# Searching crystals that contain tantalum for a wanted effective electron mass

Question: which of the 8 crystals that contain tantalum reaches an effective electron mass of 0.38 mₑ, within 0.07 mₑ? It is answered by calculating one candidate at a time with RPBE in SIESTA 5.4.2.

From earlier calculations, the candidates have the band gaps shown in the table.

| candidate | band gap (eV) |
|---|---|
| KTaO3 (R-3) | 4.48 |
| K2TaNbO6 (R3m) | 2.40 |
| Sc2TaNbO8 (P2) | 3.48 |
| Cs2TaNbO6 (P4/mmm) | 1.26 |
| Na2TaNbO6 (R3) | 2.55 |
| TaNbTl6O8 (Amm2) | 1.27 |
| TaPb2BiS6 (C2/m) | 0.49 |
| NaTaO3 (R-3) | 4.64 |

Since earlier results for crystals that contain tantalum mostly pair a larger band gap with a larger effective electron mass, this trend directs the search. Candidate one, Sc2TaNbO8, has an effective electron mass of 1.98 mₑ. Too high. Next is Cs2TaNbO6, chosen for its smaller band gap of 1.26 eV, and it gives 0.41 mₑ. Result: Cs2TaNbO6 has the sought value, 0.41 mₑ, found after two runs.